Tuning the mean nearest-neighbour distance of Zn2SeS (P-4m2) by biaxial strain in the (001) plane

The biaxial strain in the (001) plane that brings the mean nearest-neighbour distance of Zn2SeS (P-4m2) to 2.338 Å ± 0.001 Å is sought, using PBEsol in Quantum ESPRESSO 7.5. The answer must come from runs at -3, -2, -1 and 0 %, since these are the only settings that can be computed.

At 0 %, the result is 2.357 Å. The value is too high. Since stretching a crystal usually moves its atoms apart, the next run uses −2 %, which gives 2.344 Å.

A straight line through the last two runs reaches the target near −2.9 %. The nearest available setting, −3 %, gives 2.338 Å. At −3 %, with 2.338 Å, the target of 2.338 Å is met. The search took three runs.